Target: a defect formation energy of 6.5 eV within 0.2 eV, among 15 point defects in crystals that contain zinc. Each candidate was calculated individually with PBE using Quantum ESPRESSO 7.5.

For each candidate, the outward shift of the neighbours is available from earlier calculations and is given in the following table.

\begin{tabular}{lrrr}
\hline
candidate & crystal structure & defect & mean outward shift of neighbours (Å) \\
\hline
Mg2ZnO3 & P-3m1 & O vacancy (next to 6 Mg), +1.2\% biaxial strain in the (0001) plane, cell of 23 atoms & 0.0 \\
MgZn2O3 & Cmc2\_1 & O vacancy (site 3 of 3), cell of 23 atoms & -0.1 \\
Ti4ZnSiC2 & P-6m2 & Ti vacancy (site 1 of 2), cell of 31 atoms & 0.1 \\
ZnCdHgS3 & P3m1 & Zn vacancy, cell of 23 atoms & 0.0 \\
Zn6Te2Se3S & P3m1 & Te vacancy (site 1 of 2), cell of 35 atoms & -0.2 \\
MgZn3O4 & Pm & Mg vacancy, cell of 31 atoms & 0.2 \\
ZnO & R3m & Zn vacancy, +1\% biaxial strain in the (111) plane, cell of 31 atoms & 0.2 \\
MgZn4O5 & R3m & O vacancy (site 4 of 5), cell of 29 atoms & -0.2 \\
Mn3Zn2O8 & P6\_3mc & O vacancy (next to 3 Mn and 1 Zn), cell of 25 atoms & 0.2 \\
ZnGa2O4 & spinel & Ga vacancy, cell of 27 atoms & 0.2 \\
MgZn7O8 & P3m1 & Zn vacancy (site 4 of 7), cell of 47 atoms & 0.2 \\
LiZn2Au & Heusler & Au-on-Li antisite, cell of 32 atoms & 0.0 \\
Zn3Te2Se & Cmc2\_1 & Zn vacancy (site 1 of 3), cell of 23 atoms & -0.2 \\
MgZnCdO3 & P-3m1 & O vacancy (next to 6 Mg), cell of 47 atoms & 0.1 \\
ZnGeO3 & R-3 & Zn-on-Ge antisite, cell of 40 atoms & 0.1 \\
\hline
\end{tabular}

For point defects in crystals that contain zinc, earlier results indicate that the defect formation energy tends to be higher when the outward shift of the neighbours is larger. This was used to select the next candidate. Starting with the O vacancy in MgZn4O5, the defect formation energy comes out as 3.7 eV. To raise the result, a candidate with a larger outward shift of the neighbours was selected: the O vacancy in Mg2ZnO3, with 0.0 Å. It gives 6.6 eV. This crystal meets the criterion, and the search stops here.